We ask what share of S replaced by Se brings the band gap of SnS2 (CdI2 type) to 0.504 eV, allowing a deviation of 0.040 eV. The answer is sought through calculations with PBE+D3(BJ) in GPAW. At our disposal are runs at the settings 0, 16.7, 66.7, 83.3 and 100 % and at no others, and it is within this set that the answer has to be found.

The first run, at 100 %, gives 0.351 eV. Since the first run used a boundary setting and fell short of the target, there was no choice about the direction in which to proceed. The following run, with 83.3 %, gave 0.479 eV. That is close enough to 0.504 eV, so no further run is needed.